Searching among crystals of three elements for a chosen elastic constant C33

The task is to find, among 14 crystals of three elements, one with an elastic constant C33 of 130.60 GPa, give or take 9.00 GPa. Candidates are calculated one by one with SevenNet-0 in SevenNet 0.13.0. The mean nearest-neighbour distance of every candidate is known from earlier calculations and is listed here.

| candidate | structure | mean nearest-neighbour distance (Å) |
|---|---|---|
| Al7As6P | R3m | 2.46 |
| LiGaSe2 | R3m | 2.41 |
| NbCo10Mo | R-3 | 2.50 |
| NaAgO | P4/mmm | 2.21 |
| CuOsO3 | R-3c | 1.94 |
| HfSiSe4 | P-4m2 | 2.56 |
| Al4Sb3As | R3m | 2.60 |
| LuYO3 | R-3c | 2.19 |
| NaCrTe2 | R-3m | 2.90 |
| FeNi6Pt | P4/mmm | 2.49 |
| In4NiAg | I422 | 2.85 |
| Cd5Te4Se | R3m | 2.81 |
| ScAgS2 | P3m1 | 2.53 |
| CrMoN2 | P3m1 | 2.06 |

For crystals of three elements, past results indicate that the mean nearest-neighbour distance and the elastic constant C33 tend to move in opposite directions. A larger mean nearest-neighbour distance therefore points to a lower elastic constant C33, which informs the next choice.

Beginning with ScAgS2, we obtain an elastic constant C33 of 94.66 GPa. The result falls short, pointing to a crystal with a smaller mean nearest-neighbour distance. We take Al7As6P, at 2.46 Å, and obtain 128.32 GPa. With that result, the search has found its crystal, after two runs.